The aim was to find the biaxial strain in the (110) plane that brings the density of MnZn (CsCl type) to 7.979 g/cm³, within 0.020 g/cm³. I calculated it with PBEsol in VASP 6.6.1. My runs can be set up at -1, 0, +1 and +2 % and nowhere else.

The first run, at +1 %, gives 7.748 g/cm³. So far the value is too low. Since stretching a crystal usually lowers its density, I moved to -1 %, which gives 7.973 g/cm³. With 7.973 g/cm³ at -1 %, the target is met after two runs.